The target is a minimum direct gap of 2.516 eV, within 0.090 eV, among 13 films with (110) faces that contain oxygen. We evaluate the candidates singly with PBE in VASP.

Earlier calculations give the mean nearest-neighbour distance of each candidate, as the table lists.

| candidate | crystal structure | film | mean nearest-neighbour distance (Å) |
|---|---|---|---|
| Sc2Si2O7(110) | C2/m | 5.1 Å | 1.718 |
| BaO(110) | rock salt | 7.9 Å | 2.519 |
| CdO(110) | zinc blende | 5.5 Å | 2.142 |
| SiGeO4(110) | I4_1md | 6.5 Å | 1.776 |
| SiO2(110) | I-42d | 10.7 Å | 1.602 |
| Si7S12O2(110) | – | 14 Å, O at the surface | 2.029 |
| MgZnO2(110) | P4/mmm | 8.6 Å | 2.133 |
| Mg3ZnO4(110) | P4/mmm | 10.7 Å | 2.117 |
| LiBO2(110) | I-42d | 6.0 Å | 1.536 |
| Ta2O5(110) | Cmmm | 14.9 Å | 1.922 |
| Zn3SO2(110) | Cmc2_1 | 15.5 Å | 2.043 |
| Mg3Zn2O5(110) | I4/mmm | 6.4 Å | 2.120 |
| Li2O(110) | antifluorite | 4.9 Å | 1.948 |

Among films with (110) faces that contain oxygen, a larger mean nearest-neighbour distance mostly goes with a smaller minimum direct gap, according to earlier results. The search uses this to pick the next candidate. Li2O(110) comes first and gives 3.160 eV. Since the value lies above the target, we choose a larger mean nearest-neighbour distance and calculate Mg3Zn2O5(110) (2.120 Å), which gives 2.488 eV. It is the crystal the search is after, so no further candidate is checked.